**Searching crystals of space group Pmn2_1 for a target density**

Which of 11 crystals of space group Pmn2_1 has a density of 10.0 g/cm³, within 0.2 g/cm³? To find out, I calculated the density with MACE-MPA-0 in MACE for one candidate after another. The table below gives the known mean atomic mass of every candidate.

```
candidate,mean atomic mass (u)
NiRu3SiGe,77.1
Hf2SiPb,148.1
GaInP2,61.6
Cr2AsP,52.5
LaSc2AlO6,35.2
Fe2SiGe,53.1
TaNbO5,50.6
TiGeO4,30.7
ScInN2,46.9
ZrTiSi2,48.8
CaMgB8,15.1
```

Earlier results show that, among crystals of space group Pmn2_1, a higher mean atomic mass mostly goes with a higher density. This guided which candidate I tried next.

For the first candidate, TaNbO5, I obtained 5.8 g/cm³. Too low. I picked NiRu3SiGe next, with a higher mean atomic mass of 77.1 u, and obtained 9.9 g/cm³. Since this result is within the tolerance, I stopped here. This is the crystal the search was for.